The mean nearest-neighbour distance of TaNbN2 (Cm) is to be brought to 2.0820 Å, within 0.0006 Å, by adjusting the strain along [001] under uniaxial stress. All runs use PET-OMAD-S in UPET 0.3.1. Calculations are available only at the following settings: -1.2, 0, +1.2 and +2.4 %.

At 0 %, the initial calculation yields 2.0876 Å.
At this stage the result is too high. It is known that stretching a crystal usually moves its atoms apart. The search therefore moves to −1.2 %, where the value is 2.0818 Å.
With this result inside the tolerance, the search stops.